This section seeks the strain along [100] under uniaxial stress for which Ge3SnSe4 (Pm) attains a minimum direct gap of 1.31 eV, allowing a deviation of 0.01 eV. The minimum direct gap is calculated with HSE06@PBE using GPAW. Structural relaxation had been carried out beforehand with rev-vdW-DF2, and the resulting structures were used without further change. Runs were possible at -2, -1, 0, +1 and +2 % only, and the discussion below is confined to these settings.

As a starting point, the calculation at -2 % gives 1.26 eV. With the initial run placed at the end of the range and its result lying below the target, every remaining candidate setting lies on a single side. Of these, -1 % is taken next, and it gives 1.31 eV. With this result, the target of 1.31 eV is met within the tolerance, and the search concludes after two runs.